### A screen of crystals of space group P-6m2 for a target elastic constant C11

Using PBE in the unnamed code, we went through 10 crystals of space group P-6m2 one candidate at a time, looking for one with an elastic constant C11 of 493 GPa, within 10 GPa. Each candidate's volume per atom is already available from earlier calculations, and we list these values here.

| candidate | volume per atom (Å³) |
|---|---|
| Ta2Nb3N5 | 10.9 |
| Nb4PC2S | 13.7 |
| HfVN2 | 10.2 |
| NiRu3 | 13.2 |
| HfTaN2 | 11.2 |
| HfNbN2 | 11.2 |
| Al2InCuO4 | 11.2 |
| TiNb3N4 | 10.7 |
| TaW2N3 | 10.5 |
| Ba2AuPtAs2 | 27.3 |

In earlier results for crystals of space group P-6m2, candidates with a larger volume per atom mostly had a lower elastic constant C11, so we let the volume per atom steer the search.

The search starts with Ta2Nb3N5, which gives 595 GPa.

The result exceeds the target, which points to a larger volume per atom. We therefore take Nb4PC2S (13.7 Å³) and obtain 334 GPa.

Since the value is too low, the next candidate should have a smaller volume per atom. We chose HfTaN2, with 11.2 Å³, and found 564 GPa.

This is too high, so we turn to a crystal with a larger volume per atom: NiRu3, whose volume per atom is 13.2 Å³. It gives 495 GPa.

This meets the target of 493 GPa within the tolerance, so the search ends with this crystal.